Here the task is to find which pressure gives TiPbSO2 (Amm2) a minimum direct gap of 0.97 eV, within 0.04 eV, and PBE calculations in VASP do the work. We're limited here, because the only settings available for a run are 0, 4, 8 and 12 GPa.

Our opening run at 0 GPa yields 1.54 eV. The first run lay at the limit of the available settings, and its value is too high. Of the settings left, 8 GPa is taken next. The result is 0.97 eV. That is close enough, and with two runs made the search is finished.